Our goal: tune the share of Sr replaced by Ba until the formation energy of Sr2ZnS3 (Pnma) comes to -1.6779 eV/atom, to within 0.0006 eV/atom. Each run is a PBE calculation done in GPAW 26.7.0. Keep in mind that runs are possible only at 0, 12.5, 62.5, 87.5 and 100 %, and at no other setting.

The first run is at 62.5 %, and it gives -1.6794 eV/atom. Too low so far, and one run doesn't tell us the direction. We try 0 % next and get -1.6763 eV/atom. A straight line through the last two runs reaches the target at about 32 %. The nearest setting we can use is 12.5 %, and it gives -1.6765 eV/atom. There is no setting left to try. Between 12.5 % and 62.5 %, which are neighbours, the result passes -1.6779 eV/atom, but both runs fall outside the tolerance. We report 12.5 % as the closest, with -1.6765 eV/atom, and note that a straight line between the two results gives about 37 %.

For reference, the table collects all of those runs in sequence.

```
share replaced (%)  formation energy (eV/atom)
62.5                                   -1.6794
0                                      -1.6763
12.5                                   -1.6765
```